An elastic constant C11 of 187.24 GPa, within 9.00 GPa, is wanted from one of 10 crystals that contain germanium. Calculations with PET-OMat-S in UPET test the candidates one after another. Each candidate's mean nearest-neighbour distance, taken from earlier calculations:

| candidate | structure | mean nearest-neighbour distance (Å) |
|---|---|---|
| MnGeO3 | R3c | 1.942 |
| Zr2Si3GeN8 | R-3m | 1.967 |
| Ta3GeSn2 | P3m1 | 2.708 |
| ScAuGe | half-Heusler | 2.724 |
| Ge4PbC5 | R3m | 2.008 |
| Si3Ge5 | P-43m | 2.436 |
| SrNiGe3 | I4mm | 2.558 |
| Ge3Sn3N8 | R3 | 1.907 |
| Ge3SnTe4 | R-3m | 3.032 |
| TiSi3Ge4 | P-43m | 2.458 |

For crystals that contain germanium, earlier results show that a larger mean nearest-neighbour distance mostly goes with a lower elastic constant C11. This guides the choice. The first candidate is Si3Ge5. Its elastic constant C11 comes out as 118.47 GPa. Since the value is too low, the next candidate has a smaller mean nearest-neighbour distance. That is Zr2Si3GeN8, with 1.967 Å. Its result is 319.90 GPa. The value is too high. Next comes Ge4PbC5, whose mean nearest-neighbour distance is larger, at 2.008 Å. It gives 303.87 GPa. The search stopped after three runs without a match. The guiding rule and the results place the wanted mean nearest-neighbour distance between 2.008 Å and 2.436 Å. No untried crystal lies in this interval. The closest value, 118.47 GPa, belonged to Si3Ge5.